The search covers 10 crystals of space group P-6m2 that contain chlorine, of which one with a maximum zone-centre phonon frequency without LO shift of 352.8 cm⁻¹, to within 10.0 cm⁻¹, is required. Each candidate is calculated individually with PET-MAD-S 1.6 in UPET 0.3.1.

For each candidate, the volume per atom has been determined in earlier calculations. These values are collected below.

```
candidate	volume per atom (Å³)
ScCu2N2Cl	12.77
Cs3BrCl2	44.32
Zr2Pb2P3Cl3	23.22
K4PCl	31.29
Hf2Pb2P3Cl3	23.19
Mg2PCl	22.84
Tl3Br2Cl	35.89
Y2Cl3F3	17.00
Cs4PCl	40.28
Rb4PCl	35.95
```

The choice is guided by a trend in earlier results for crystals of space group P-6m2 that contain chlorine: those with a larger volume per atom mostly show a lower maximum zone-centre phonon frequency without LO shift. The first candidate is Y2Cl3F3, for which the maximum zone-centre phonon frequency without LO shift comes out as 394.9 cm⁻¹. This result is too high, so a crystal with a larger volume per atom is taken next: Mg2PCl, with a volume per atom of 22.84 Å³. It gives 347.7 cm⁻¹. Accordingly, this is the crystal that was looked for, and no further candidates need be examined.